Which of these 8 lead-doped crystals that contain nickel has a change in volume per atom of 2.971 %, within 0.100 %? We find out by calculating change in volume per atom for one candidate after another with PBE in VASP 6.6.1.

For each candidate, the distance to the site's neighbours is already known from earlier calculations, as shown in the table.

```json
[
  {"candidate": "AlNi", "crystal structure": "CsCl type", "defect": "Pb-doped, cell of 32 atoms", "mean distance to neighbours (Å)": 2.6351},
  {"candidate": "LiVNiO4", "crystal structure": "Cmcm", "defect": "Pb-doped, cell of 28 atoms", "mean distance to neighbours (Å)": 2.4004},
  {"candidate": "GaNi", "crystal structure": "CsCl type", "defect": "Pb-doped, cell of 32 atoms", "mean distance to neighbours (Å)": 2.6798},
  {"candidate": "CrNiAs", "crystal structure": "P-62m", "defect": "Pb-doped, cell of 27 atoms", "mean distance to neighbours (Å)": 2.6318},
  {"candidate": "ScNiSb", "crystal structure": "half-Heusler", "defect": "Pb-doped, cell of 24 atoms", "mean distance to neighbours (Å)": 2.7121},
  {"candidate": "Ni2CuSn", "crystal structure": "Amm2", "defect": "Pb-doped, cell of 32 atoms", "mean distance to neighbours (Å)": 2.7311},
  {"candidate": "AlNiCuAg", "crystal structure": "F-43m", "defect": "Pb-doped, cell of 32 atoms", "mean distance to neighbours (Å)": 2.7515},
  {"candidate": "NiSb2", "crystal structure": "Pnnm", "defect": "Pb-doped, cell of 24 atoms", "mean distance to neighbours (Å)": 2.7786}
]
```

Here's a helpful pattern: among lead-doped crystals that contain nickel, the distance to the site's neighbours and the change in volume per atom tend to move in opposite directions. A larger distance to the site's neighbours mostly means a smaller change in volume per atom.

1. Starting with Pb-doped Ni2CuSn, the result is 0.862 %.
2. This is too low. A crystal with a smaller distance to the site's neighbours is next. This is Pb-doped CrNiAs, with a distance to the site's neighbours of 2.6318 Å. It gives 3.460 %.
3. A straight line through the last two results puts the target at a distance to the site's neighbours of about 2.6505 Å. The closest remaining candidate is Pb-doped AlNi, at 2.6351 Å, and it gives 3.006 %.

This one meets the target of 2.971 % within the tolerance, which makes it the crystal we were after.